# Search among crystals that contain manganese for a wanted volume per atom

We searched 11 crystals that contain manganese for one with a volume per atom of 33.62 Å³, within 0.80 Å³, calculating the volume per atom of each candidate in turn with PBE in VASP 6.6.1.

The following table lists the mean atomic mass, already known for each candidate.

```
candidate           mean atomic mass (u)
Zr9Mn4P (Cmcm)                     76.55
MnAl4Os (P4/mmm)                   58.85
MnZn12Co (Cmmm)                    64.17
MnCrS4 (Cmmm)                      39.20
NbVMn (Imma)                       66.26
Mn2FeSiC (P4/mmm)                  41.16
ErMn2As2 (Cmcm)                    85.40
Nb2MnFe3Si3 (Ima2)                 54.73
Cs2MnCoI6 (P-3m1)                 114.11
CsMn2Bi2 (I4/mmm)                 132.15
MnCoSn4 (I422)                     98.12
```

We used a trend seen in earlier results for crystals that contain manganese: a higher mean atomic mass mostly went with a larger volume per atom.

The search began with Zr9Mn4P. Its volume per atom was calculated as 18.74 Å³. The value fell short of the target, so the search turned to a crystal with a higher mean atomic mass, CsMn2Bi2 at 132.15 u. The result was 33.77 Å³. This crystal met the requirement, and no further candidates were checked.